Selection by minimum direct gap within a set of crystals of space group Imma

Which of the 12 crystals of space group Imma has a minimum direct gap of 1.637 eV, within 0.090 eV? To answer this, candidates were calculated one after another with PBE in CP2K. The formation energy of each candidate, as obtained in earlier calculations, appears in the table below.

| candidate | formation energy (eV/atom) |
|---|---|
| InGaZnO4 | −1.576 |
| BaZrGe2O7 | −2.160 |
| BaZrPb2O7 | −1.795 |
| SrSnO3 | −2.106 |
| LaAlO3 | −3.244 |
| Mg2TiO4 | −2.818 |
| Mg2SnO4 | −2.146 |
| BaZrSn2O7 | −2.158 |
| PtSnSe4 | −0.371 |
| BaZrSi2O7 | −2.602 |
| Si5C2 | 0.311 |
| Si5Ge2 | 0.012 |

Earlier data for crystals of space group Imma suggest that the formation energy and the minimum direct gap vary in opposite directions: where the formation energy is higher, the minimum direct gap is mostly smaller. The choice of candidates followed this pattern.

For the first candidate, BaZrSi2O7, the calculation gave 2.089 eV. The result lies above the target. The next candidate, SrSnO3, has a higher formation energy (−2.106 eV/atom) and gave 1.619 eV. As the value lies within the tolerance, this is the crystal sought, found after two runs.